This entry records a search for the pressure at which ScAl2Ga3N6 (P3m1) has a lattice parameter a of 3.1851 Å, to within 0.0020 Å. All runs use PBE in Quantum ESPRESSO. Calculations could be carried out only at the following settings: 0, 2, 4 and 8 GPa.

A first calculation was made at 2 GPa. It gave 3.2173 Å. It is known that pressure usually shortens the lattice parameters. As the present value is too high, the search moved to 4 GPa, which gave 3.2057 Å. A linear estimate from the last two results places the target near 7.6 GPa. The run at 8 GPa, the closest setting available, gave 3.1839 Å. The target is thus met within the tolerance, and the search concludes.